Aim: the biaxial strain in its plane that brings the band gap of BN (single layer) to 4.552 eV, within 0.010 eV. Method: PBEsol in VASP. I can run the calculations only at the following settings: -1, 0, +1 and +2 %.

I begin with a run at -1 % and obtain 4.707 eV. Because the starting setting was already at the edge of the range and its result was too high, the search can only move in one direction. I take +1 % and obtain 4.558 eV. The result lies within the tolerance. I end the search after two runs.